Using the thickness of a film with (110) faces to reach a target band gap for ZnS (zinc blende)

Using LDA in CP2K, we will search for the thickness of a film with (110) faces at which the band gap of ZnS (zinc blende) comes to 2.361 eV, allowing a deviation of 0.002 eV. These calculations start from structures that had already been relaxed with r2SCAN. For this question, the allowed settings are 5.7, 7.6, 9.5 and 11.4 Å. A run at any other setting is not possible.

To begin, a run at 9.5 Å yields 2.243 eV. The value is too low. To learn which way to move, we need a second point, so we run at 7.6 Å and get 2.361 eV. This result is close enough to the target of 2.361 eV, and the search stops here after two runs.